For NaN3 (R-3m), the minimum direct gap depends on the strain along [0001] under uniaxial stress. Runs with r2SCAN in GPAW 26.7.0 find the strain along [0001] under uniaxial stress that gives 4.794 eV, within 0.007 eV. Calculations can be done at 0, +1, +2 and +3 % and at no other setting.

The search starts at 0 %. The result is 4.932 eV.
Run 1 was at an end of the available range. The value was too high. The search continues on the one remaining side. Setting +2 % gives 4.837 eV.
A straight line through the last two runs reaches the target at about +2.9 %. The nearest available setting is +3 %. It gives 4.791 eV.
This is close enough. The search stops.